Locating a required ionisation energy among films that contain germanium

This experiment searches 10 films that contain germanium for an ionisation energy of 7.4 eV, with a tolerance of 0.1 eV. The ionisation energy of each candidate is obtained separately with PBE in Quantum ESPRESSO.

Earlier calculations give the following values of mean nearest-neighbour distance for the candidates.

```
candidate,crystal structure,film,mean nearest-neighbour distance (Å)
SiGeN2O(100),P2_1,4.8 Å,1.6633
HfGeO4(010),Cmmm,6.7 Å,1.9242
SrCdGeTe4(100),P-42m,12.6 Å,2.7842
BeGeAsP(11-20),R3m,3.8 Å,2.1959
SiGeO4(010),Cmmm,6.2 Å,1.7932
ZrGeO4(100),I-4m2,7.7 Å,1.8767
TiGeO4(100),P-42_1m,9.1 Å,1.8567
Ge2SiN4(010),P2_1/m,4.6 Å,1.7427
GeSnO4(100),Pmn2_1,4.6 Å,1.8225
Si5Ge2C(100),I-4,5.3 Å,2.1152
```

Among films that contain germanium, earlier calculations indicate that a larger mean nearest-neighbour distance usually goes with a lower ionisation energy, and the search is guided accordingly. First to be calculated is SiGeO4(010), with 7.9 eV. This is too high, so a crystal with a larger mean nearest-neighbour distance is taken next: HfGeO4(010), with 1.9242 Å. It gives 7.4 eV. This crystal is therefore the one sought, and no further candidates are examined.